Fe2AsI (R3m): the pressure that gives a chosen mean nearest-neighbour distance

At which pressure does the mean nearest-neighbour distance of Fe2AsI (R3m) reach 2.375 Å, within 0.001 Å? Calculations with rev-vdW-DF2 in VASP answer this. Calculations can be done at 1.5, 3, 4.5 and 6 GPa and at no other setting.

The search begins at 1.5 GPa, with a result of 2.383 Å. It is known that pressure usually brings the atoms closer together. With the current value too high, the search continues at 4.5 GPa, which yields 2.369 Å. By a linear estimate from the last two runs, the target lies at about 3.2 GPa. The next run is at 3 GPa, the nearest available setting, and gives 2.375 Å. With this value the target of 2.375 Å is met, and no further run is needed.